Sought is the pressure that brings the density of In2Co (Fddd) to 9.684 g/cm³, to within 0.040 g/cm³, as calculated with HSE06 in the unnamed plane-wave code. The setting must be one of 0, 2.5, 5, 7.5 and 10 GPa, as no other runs are possible.

Run one is made at 5 GPa and gives 9.329 g/cm³. So far the result is too low, and pressure raises the density. This points to 10 GPa as the next setting. It gives 9.680 g/cm³. This is within the tolerance, so the search ends here.